For MoSiGe (Cmmm), the strain along [001] under uniaxial stress is sought at which the transverse strain comes to -0.099 %, with a tolerance of 0.030 %. The runs are PET-MAD-S 1.6 calculations performed in UPET. The available runs are restricted to -2.4, -1.2, +1.2 and +2.4 %, and no intermediate settings can be computed.

Starting at -2.4 %, the calculation returns 0.329 %.

The current value is too high. It is known that a crystal that is stretched in one direction usually shrinks across it. The search therefore moves to +1.2 %, which yields -0.112 %.

The target, -0.099 %, is thus reached within the tolerance after two runs.